## On the choice of strain along [100] under uniaxial stress that gives HfTiPb2O6 (I4/m) a desired uniaxial stress

Calculations with MACE-MPA-0 in MACE are used to determine the strain along [100] under uniaxial stress at which HfTiPb2O6 (I4/m) attains a uniaxial stress of -5.81 GPa, to within 0.60 GPa. Runs are possible at no settings other than -3, -1.5, +1.5 and +3 %, so the question can be answered only to within the spacing of this set.

At +3 %, the starting point, the result is 5.38 GPa.

It is known that more stretching needs more tensile stress. With the current value too high, this fixes the side on which the search must continue, and the run with -1.5 % returned -2.89 GPa.

On a linear estimate based on the last two runs the target lies at roughly -3.1 %. Of the settings available, -3 % comes closest, and there the result is -5.97 GPa.

The value is within the tolerance, so the search stops at this point.